This section searches 12 crystals that contain tin for one with a band gap of 0.869 eV to within 0.100 eV, calculating the band gap of each candidate in turn with SCAN in VASP. The crystal structures were relaxed beforehand with PBEsol. Each candidate is listed with its mean atomic mass, which is already known.

```
candidate,structure,mean atomic mass (u)
Hf4TlSn2,Cmmm,165
SnO2,P3_221,50
Sr2SnO4,I4/mmm,51
Cd3SnS4,Cmmm,73
SrCaSn2O6,I-42m,46
SnC,R3m,65
Sr2ZrSnO6,I4/m,48
Sn2Te6C,C222,113
HfSnO4,Cmmm,60
Sn2C,P3m1,83
ZrSnO4,Cmmm,46
Ba2ZrSnSe6,P4/mmm,96
```

Trend for crystals that contain tin from earlier results: higher mean atomic mass, mostly smaller band gap. The search follows this trend. First, Sn2C is calculated, giving 0.000 eV. Below target, so the next choice is SnC, with a lower mean atomic mass of 65 u. It yields 0.933 eV. This crystal satisfies the tolerance for the target value 0.869 eV, which ends the search after two runs.